# Setting the density of WSi2 (I4/mmm) by strain along [110] under uniaxial stress

The target is a density of 10.01 g/cm³ for WSi2 (I4/mmm), within 0.02 g/cm³. To find the strain along [110] under uniaxial stress that gives it, runs with PET-OMAD-S in UPET 0.3.1 were made. Runs are restricted to -2.4, -1.2, 0, +1.2 and +2.4 %, and no intermediate settings can be computed.

The search begins at 0 %, which gives 9.93 g/cm³. Because stretching a crystal usually lowers its density, a value that is too low calls for a move toward −2.4 %. The run there gives 10.10 g/cm³. From a linear estimate through the last two runs, the target lies at about −1.1 %. The closest setting, −1.2 %, gives 10.02 g/cm³. The target of 10.01 g/cm³ is met within the tolerance, and no further runs are needed.